# Tuning the band gap of KLiTe (P4/nmm) by strain along [001] under uniaxial stress

The search concerns KLiTe (P4/nmm) and asks which strain along [001] under uniaxial stress brings its band gap to 2.40 eV, within 0.01 eV. The answer is obtained from LDA calculations in FLEUR. All calculations used structures that had previously been relaxed with PBEsol. Calculations are available only at -1, 0, +1 and +2 %.

At 0 %, the starting point, the calculation gives 2.36 eV. The value is too low, and one run alone does not indicate the direction of change. A second run at -1 % is therefore made, giving 2.40 eV. The result meets the target of 2.40 eV within the tolerance, so the search stops after two runs.